### Which of the crystals that contain molybdenum comes closest to the wanted minimum direct gap

The question here is which of 9 crystals that contain molybdenum has a minimum direct gap of 1.602 eV, within 0.030 eV, where the minimum direct gap is calculated with rev-vdW-DF2 in CP2K 2026.2 one candidate at a time. The table below collects the volume per atom for every candidate, taken from earlier calculations.

| candidate | volume per atom (Å³) |
|---|---|
| W3MoSe2S6 (Imm2) | 18.875 |
| WMoTe3S (Pmc2_1) | 24.808 |
| MoS2 (R3m) | 18.030 |
| WMo3Se8 (P-6m2) | 20.914 |
| WMo3Te6Se2 (Cm) | 25.525 |
| W2MoSe2S4 (Cm) | 19.058 |
| W3MoTe8 (Imm2) | 26.542 |
| Mo2SeS3 (Pmm2) | 18.881 |
| WMo3Te8 (Pmm2) | 26.439 |

The choice is guided by a pattern seen in earlier results for crystals that contain molybdenum: a larger volume per atom mostly comes with a smaller minimum direct gap.

1. A first calculation for W3MoTe8 gives a minimum direct gap of 0.896 eV.
2. Below target. A candidate with a smaller volume per atom is taken: W3MoSe2S6, volume per atom = 18.875 Å³, giving 1.119 eV.
3. Below target. The next choice is MoS2, with a smaller volume per atom of 18.030 Å³. Its result is 1.710 eV.

The search is closed without a match. In the course of three runs, the computed results and the search rule together indicated that the crystal we want should have a volume per atom between 18.030 Å³ and 18.875 Å³, yet none of the candidates still left to try has a volume per atom in that span. The closest we came was with MoS2, at 1.710 eV.